## Search of crystals of four elements for a given transverse speed of sound

Search across 11 crystals of four elements. Target transverse speed of sound: 2.248 km/s ± 0.060 km/s. Each candidate is run with PBEsol in GPAW. For each candidate, mean nearest-neighbour distance is already known from earlier calculations:

```
candidate     structure  mean nearest-neighbour distance (Å)
MgZnCd2S4          P3m1                                 2.43
CdSnAsP      I2_12_12_1                                 2.56
Li4Mg4BiAs3       P-43m                                 2.71
TiCr2WC2           P4mm                                 1.98
K2Y2SO3              Pm                                 2.45
Ca2BiSbO6          C2/m                                 2.09
Sr2ZnTeO6         Fm-3m                                 2.11
Rb2BiAsO6         Fm-3m                                 2.11
Sr2CaMoO6         Fm-3m                                 2.13
Al2CuAuSe4          I-4                                 2.43
ZnGaInSe4           I-4                                 2.46
```

Among crystals of four elements, earlier results link a larger mean nearest-neighbour distance to a lower transverse speed of sound in most cases. The search uses this to pick the next candidate. Starting point Rb2BiAsO6, result 3.603 km/s. Result too high. Next candidate CdSnAsP, mean nearest-neighbour distance 2.56 Å, larger than before. Result 2.253 km/s. The result is close enough to 2.248 km/s, so this crystal is the one. Search finished.